I looked for the strain along [1-100] under uniaxial stress at which MoSeS (P-6m2) has a band gap of 0.759 eV, allowing 0.010 eV either way, using SCAN in GPAW 26.7.0. Before these calculations, the structures were relaxed with PBE+D3(BJ). Only the settings -2.4, -1.6, -0.8 and 0 % can be run, and no values in between.

At -2.4 %, the first calculation gave 0.887 eV.

With the extreme setting of the first run giving too high a result, every remaining candidate lay on a single side of it. Of these, -1.6 % was tried next, and the calculation returned 0.820 eV.

The last two runs, joined by a straight line, suggest about -0.87 %. At -0.8 %, the nearest setting available, the result was 0.754 eV.

As this is within the tolerance, no further runs were needed. The search took three runs in total.